The uniaxial stress of TiNbV2O8 (Pm) is to reach -1.13 GPa, within 0.10 GPa, by a suitable choice of strain along [001] under uniaxial stress. Calculations with PBEsol in Quantum ESPRESSO 7.5 find it. Runs are possible only at -3, -1.5, +1.5 and +3 %.

Start at +1.5 %: the result is 0.60 GPa. With the value too high and given that more stretching needs more tensile stress, the search moves to -3 %. Result: -1.11 GPa. The result meets the target -1.13 GPa within the tolerance, so no further run is needed.